**Tuning the lattice parameter c of Y2O3 (P-3m1) by pressure**

We search for the pressure that brings the lattice parameter c of Y2O3 (P-3m1) to 5.864 Å, with a tolerance of 0.010 Å. Each run uses SevenNet-0 in SevenNet. The calculations can be set up for the following settings and no others: 0, 2.5, 5 and 10 GPa.

At 0 GPa, the first calculation yields 5.924 Å. So far the result is too high. We know that pressure usually shortens the lattice parameters. This points to 5 GPa as the next setting, which gives 5.807 Å. A straight line through the last two points hits the target at about 2.6 GPa. At 2.5 GPa, the closest available, we obtain 5.866 Å. This meets the target of 5.864 Å within the tolerance, and the search stops.